The task is to find, among 10 crystals that contain cadmium, one whose effective electron mass is 0.372 mₑ within 0.010 mₑ. The effective electron mass comes from LDA (VWN) calculations in FLEUR MaX-R8.1, run for one candidate at a time. The crystal structures were relaxed with PBEsol beforehand, and these calculations use those geometries.

Earlier calculations give the minimum direct gap for every candidate, listed below.

```
candidate	structure	minimum direct gap (eV)
CdPbSeS	R3m	0.8
Cd2HgF6	P-3m1	1.7
MgCd2S3	P3m1	1.4
BeCd2S3	P3m1	1.4
MgZnCdO3	P3m1	1.1
ZnCd2F6	P-3m1	3.3
CdF2	fluorite	3.3
ZnCdSeS	Pmm2	0.8
MgCd2F6	P-3m1	3.7
ZnCd2S3	P3m1	1.0
```

Among crystals that contain cadmium, a larger minimum direct gap has mostly gone with a larger effective electron mass in earlier results, so the next candidate is chosen accordingly.

The first candidate is MgZnCdO3, with an effective electron mass of 0.203 mₑ. Too low. The next candidate is ZnCd2F6, whose minimum direct gap is larger at 3.3 eV, and it gives 0.369 mₑ. That result is within the tolerance of the target, so this is the crystal the search was after.